**Tuning the energy of the first bright exciton of BaTiO3 (Amm2) by shear strain between [010] and [100]**

The aim is the shear strain between [010] and [100] at which BaTiO3 (Amm2) has an energy of the first bright exciton of 3.916 eV, within 0.004 eV. Runs with HSE06+BSE in VASP are used to find it. Structures used here come from an earlier relaxation with HSE06. Runs are available only at 0, +1.5, +3 and +4.5 %.

The run at +3 % comes first and gives 3.873 eV.
The first value falls short of the target. A run at 0 % is needed to show the direction and yields 3.915 eV.
This meets the target of 3.916 eV within the tolerance, and the search stops after two runs.